The target is a mean nearest-neighbour distance of 1.989 Å ± 0.001 Å for TiTaO4 (P-42_1m). The biaxial strain in the (001) plane is varied, and each setting is evaluated with MACE-MPA-0 in MACE. The runs are restricted to the settings -2.25, -1.5, -0.75 and 0 %.

The search was started at 0 %, where a value of 1.991 Å was obtained. As the result is too high and stretching a crystal usually moves its atoms apart, the search was moved accordingly. With -1.5 %, 1.979 Å was obtained.

The target lies between the results at -1.5 % and 0 %, so -0.75 %, between the two, was tried next. It gave 1.985 Å. Neither -0.75 % nor 0 % gives a result within the tolerance of the target, although 1.989 Å lies between the two. No further settings are available between them. The best result is 1.991 Å, obtained with 0 %, and the target corresponds to about -0.25 % on a straight line between the two results.